### Longitudinal speed of sound among crystals of two elements

The question addressed here is which of 8 crystals of two elements has a longitudinal speed of sound of 6.930 km/s, within 0.090 km/s. The longitudinal speed of sound is calculated for one candidate at a time with PBEsol in the unnamed plane-wave code.

The table below lists the mean nearest-neighbour distance of every candidate, taken from earlier calculations.

| candidate | mean nearest-neighbour distance (Å) |
|---|---|
| AuPd (P4/mmm) | 2.81 |
| NiMo3 (Cu3Au type) | 2.71 |
| Al2Ru (Cmcm) | 2.57 |
| CaLi (CsCl type) | 3.41 |
| CrPt4 (I4/m) | 2.70 |
| SnO2 (Pbcn) | 2.04 |
| TiAl3 (I4/mmm) | 2.70 |
| HfSi2 (Fddd) | 2.62 |

Earlier results for crystals of two elements show that those with a larger mean nearest-neighbour distance mostly have a lower longitudinal speed of sound, and this tendency guides the choice of candidates. The search begins with HfSi2, for which the calculation gives 5.981 km/s. The value lies below the target. The next candidate is therefore Al2Ru, with a smaller mean nearest-neighbour distance of 2.57 Å, and its calculation yields 6.959 km/s. The result matches the target of 6.930 km/s, so this crystal is the one sought, found after two runs.